To find where the Fermi velocity of Pd (fcc) equals 3.216 ×10⁵ m/s within 0.010 ×10⁵ m/s, we vary the pressure and calculate each setting with LDA in SIESTA 5.4.2. We compute this quantity only at 0, 5, 10, 15 and 20 GPa.

A first calculation at 0 GPa gives 3.002 ×10⁵ m/s. Because the first run sits at an extreme setting and its value falls short of the target, every remaining candidate lies on one side. The next run uses 5 GPa and yields 3.082 ×10⁵ m/s. Drawing a straight line through the two latest results places the target at about 13.4 GPa. At the nearest setting, 15 GPa, we find 3.217 ×10⁵ m/s. This run satisfies the tolerance and completes the search.